Among 13 films that contain gallium, an electron affinity of 4.030 eV, within 0.050 eV, is sought. Each candidate is calculated in turn with PBEsol in VASP. Earlier calculations give the band gap for each candidate, as follows.

| candidate | crystal structure | film | band gap (eV) |
|---|---|---|---|
| La2AlGaO6(100) | I4/m | 10.8 Å | 3.30 |
| Ga3As2P(11-20) | P3m1 | 9.9 Å | 0.72 |
| Ga3P2N(10-10) | – | 10 Å, N at the surface | 0.79 |
| Al2GaInP4(010) | Cm | 3.9 Å | 1.97 |
| Al2Ga3As2P3(100) | Imm2 | 5.9 Å | 0.22 |
| Ga3AlN4(010) | Cm | 6.3 Å | 2.06 |
| AlGaBP3(010) | Imm2 | 3.6 Å | 1.21 |
| Al2GaAs3(100) | I-4m2 | 4.0 Å | 1.73 |
| ScAlGa2O6(100) | – | 12 Å, Sc at the surface | 3.44 |
| ScGaN2(11-20) | R-3m | 6.2 Å | 1.08 |
| Ga3In3SbAs5(100) | – | 12 Å, Sb at the surface | 0.92 |
| Ga3In2As5(010) | Cm | 8.2 Å | 0.97 |
| Ga10Hg5Se6S4(010) | – | 9 Å, S at the surface | 0.92 |

The choice is guided by earlier results for films that contain gallium: a larger band gap usually comes with a smaller electron affinity.

1. The search starts with ScAlGa2O6(100), which gives 3.105 eV.
2. The value falls short of the target, so the next candidate has a smaller band gap. Al2GaInP4(010), at 1.97 eV, gives 3.810 eV.
3. The last two results, joined by a straight line, suggest a band gap of about 1.51 eV. The nearest candidate still available is Al2GaAs3(100) at 1.73 eV. It gives 3.796 eV.
4. Contrary to the rule of thumb, the result for Al2GaAs3(100) moved away from the target, which shows that band gap is not all that counts. Since the value is too low, AlGaBP3(010) is tried next for its smaller band gap of 1.21 eV. It gives 3.999 eV.

The result is within the tolerance. This crystal is the one sought, found after four runs.